Calculations with LDA in Quantum ESPRESSO determine the biaxial strain in its plane at which the film height of SbAsTe2S (single layer) comes to 6.730 Å, within 0.010 Å. Settings other than 0, +0.8, +1.6 and +3.2 % are not available.

The first run, at +0.8 %, gives 6.790 Å. The result exceeds the target, and one run cannot show the way, so a run at 0 % follows. It yields 6.844 Å. By a straight line through the last two results, the target lies at about +1.69 %. Run at the nearest setting, +1.6 %: 6.736 Å. This meets the target within the tolerance, and no further runs are needed.